I looked for a mean nearest-neighbour distance of 2.0971 Å, within 0.0100 Å, among 11 crystals that contain oxygen. Each candidate was calculated in turn, using rev-vdW-DF2 in CP2K 2026.2.

The mean atomic mass is already known for every candidate. Here it is:

```
candidate	structure	mean atomic mass (u)
HfPbCO	P3m1	103.42
BaO	P6_3/mmc	76.66
Zr3HfO8	Amm2	48.35
Mg2SnO4	Imma	33.05
Ta2O5	Cmmm	63.13
TiGeO4	P2_1/c	30.75
ZrHfO4	Pmmn	55.62
GeO	P4/nmm	44.31
V2O5	Cmcm	25.98
GeO2	Pbcn	34.88
GeSnO2	P4/nmm	55.83
```

For crystals that contain oxygen, earlier results show a clear trend. A higher mean atomic mass usually means a larger mean nearest-neighbour distance. So I picked candidates with that in mind.

The first run was for TiGeO4. It gave a mean nearest-neighbour distance of 1.9262 Å. That is too low, so I picked a crystal with a higher mean atomic mass: GeO, at 44.31 u. It gave 2.0986 Å. This one fits, so I stopped here.